At what strain along [110] under uniaxial stress does the transverse strain of SnO (P4/nmm) reach -0.457 %, within 0.040 %? Calculations with r2SCAN+D3(BJ) in the unnamed code were used to find out. Calculations are available only at the following settings: -2.4, -1.2, +1.2 and +2.4 %.

Starting from +1.2 %, the first result is -0.216 %. The value so far is too high. Since a crystal that is stretched in one direction usually shrinks across it, the next setting to try is +2.4 %, which gives -0.434 %. That meets the target within the tolerance, which ends the search after two runs.